Calculations with LDA in GPAW are made for one candidate at a time, to find which of 8 crystals that contain sulfur has a minimum direct gap of 0.412 eV within 0.030 eV. The geometries were taken from an earlier relaxation with rVV10.

For every candidate, the mean atomic mass is already available, as listed below.

| candidate | mean atomic mass (u) |
|---|---|
| H12C20S (P-1) | 8.6 |
| Sn2SeS (Amm2) | 87.1 |
| Y3GeSbS7 (P3m1) | 57.1 |
| WMoSeS3 (P3m1) | 75.8 |
| Ge7SnS8 (Cm) | 55.2 |
| GeBi3SbS7 (P3m1) | 87.1 |
| AsTeS2 (P1) | 66.7 |
| ZrSnSeS3 (P3m1) | 64.2 |

It is known from earlier results for crystals that contain sulfur that the minimum direct gap is mostly smaller when the mean atomic mass is higher. The search is directed accordingly. As the first candidate, Ge7SnS8 is calculated, and its minimum direct gap comes out as 1.225 eV. This is too high, so a crystal with a higher mean atomic mass is taken next: Sn2SeS, with 87.1 u. It gives 0.423 eV. This crystal is therefore the one sought, and the search is ended.